This section searches 14 crystals of space group I-42m for an effective hole mass of 1.03 mₑ ± 0.08 mₑ. Calculations use r2SCAN in VASP, one candidate at a time.

Earlier calculations give the following minimum direct gap for each candidate.

| candidate | minimum direct gap (eV) |
|---|---|
| TiCdCu2Te4 | 0.7 |
| ZrHf2TiO8 | 4.0 |
| CaHfAl2O6 | 3.6 |
| Ti2InAgO6 | 2.0 |
| GaCd2CuS4 | 1.0 |
| GaInCu2S4 | 0.6 |
| Zn4Te3Se | 1.7 |
| Na2SrPbS4 | 2.1 |
| Zr2InAgO6 | 1.7 |
| Li2CdGeTe4 | 1.1 |
| GaCd2AgS4 | 1.4 |
| MgCu2GeSe4 | 0.5 |
| BaAl2SnO6 | 1.4 |
| KScHf2O6 | 3.6 |

For crystals of space group I-42m, earlier results indicate that the effective hole mass is mostly larger where the minimum direct gap is larger. Candidates are selected accordingly.

For MgCu2GeSe4, the first candidate, the calculation gives 0.25 mₑ. Below target. A candidate with a larger minimum direct gap is taken: Zn4Te3Se, minimum direct gap = 1.7 eV, giving 0.24 mₑ. For Zn4Te3Se, the deviation from the target increased despite the trend in minimum direct gap. The rule of thumb does not hold in every case. Since the value is below the target, CaHfAl2O6 is chosen for its larger minimum direct gap (3.6 eV). Result: 1.03 mₑ. The crystal sought has been found, after three runs.